# Volume per atom of Zr2TiO6 (P-3m1) as a function of pressure

Calculations with PBE in VASP are used to find the pressure that gives Zr2TiO6 (P-3m1) a volume per atom of 10.1 Å³, with a tolerance of 0.1 Å³. Runs are available at 0, 3, 6 and 12 GPa and at no intermediate or further settings.

A first run at 0 GPa results in 10.6 Å³. Because pressure lowers the volume per atom, a value that is too high indicates which side to search. The next setting was 3 GPa, and the result was 10.5 Å³. A straight line through the last two runs reaches the target at about 15.0 GPa. The nearest available setting is 12 GPa, which gives 10.1 Å³. This is sufficiently close to the target of 10.1 Å³, so the search ends after three runs.